Calculations at the rVV10 level with the unnamed plane-wave code were used to find the biaxial strain in the (0001) plane for which the density of ZrS2 (R-3m) equals 3.670 g/cm³ to within 0.005 g/cm³. No runs are possible at settings other than -1, -0.5, 0, +0.5 and +1 %.

A value of 3.695 g/cm³ resulted from the initial run at 0 %. The value obtained so far was too high. Since stretching a crystal usually lowers its density, the search moved to +0.5 %, which gave 3.670 g/cm³. The deviation from the target of 3.670 g/cm³ is smaller than the tolerance, and the search was stopped at this point.